This search covers 8 crystals of space group R-3m that contain oxygen. We seek a transverse speed of sound of 3.417 km/s within 0.060 km/s. Each candidate is calculated in turn with MACE-MPA-0 in MACE.

The known mean atomic masses of the candidates are as follows.

```
candidate  mean atomic mass (u)
HfTaO4                     70.6
NiCu5O8                    36.0
LiSbO2                     40.2
AgBiO2                     87.2
HfVO4                      48.9
Mg6SnO7                    26.9
Hf5CO4                     96.8
HfNbO4                     55.9
```

This trend holds for crystals of space group R-3m that contain oxygen in earlier results: a higher mean atomic mass mostly means a lower transverse speed of sound. It guides the next choice. For AgBiO2, the first candidate, the transverse speed of sound is 1.473 km/s. Below the target, the search moves to a lower mean atomic mass and takes Mg6SnO7 (26.9 u). This gives 3.769 km/s. A straight line through the last two results puts the target at a mean atomic mass of about 36.1 u. Of the remaining candidates, NiCu5O8 comes nearest, at 36.0 u. It gives 2.539 km/s. The search found no matching crystal. Judging by the results and the guiding rule, the wanted mean atomic mass lies between 26.9 u and 36.0 u. The untried candidates all fall outside these limits. Of the computed crystals, Mg6SnO7 came nearest, at 3.769 km/s.